The density of crystals that contain lead and a search for a target value

The question is which of 9 crystals that contain lead has a density of 5.3 g/cm³, within 0.1 g/cm³. The density is calculated for one candidate at a time, with PET-OMAD-S in UPET 0.3.1. The following table gives one known value per candidate, the mean atomic mass.

| candidate | mean atomic mass (u) |
|---|---|
| BaPbO3 (Imma) | 79 |
| PtRhPb4 (I422) | 188 |
| LaPb3S4 (Pm-3m) | 111 |
| CaPbS2 (R-3m) | 78 |
| Si5Ge6Pb (C2) | 65 |
| PbCl2 (Pnma) | 93 |
| Ca3PbTe4 (Pm-3m) | 105 |
| Ge4SnPb (I-4m2) | 103 |
| SiPb (wurtzite) | 118 |

We use a rule from earlier results for crystals that contain lead. In these crystals, the density mostly rises with the mean atomic mass. So a higher mean atomic mass points to a higher density.

The first candidate is PbCl2. Its density comes out at 6.0 g/cm³. This result is too high. A crystal with a lower mean atomic mass is tried next. That is BaPbO3, with a mean atomic mass of 79 u. It gives 8.2 g/cm³. The value for BaPbO3 went away from the target. This contradicts the rule of thumb. The mean atomic mass is only part of the picture. The search goes on from here. Since the result is too high, the next candidate has a lower mean atomic mass. It is Si5Ge6Pb, whose mean atomic mass is 65 u. The calculation gives 4.8 g/cm³. A linear estimate from the last two results points to a mean atomic mass of about 67 u. The closest remaining candidate is CaPbS2, with 78 u. Its result is 5.3 g/cm³. The search is complete. CaPbS2 reaches 5.3 g/cm³, within the tolerance.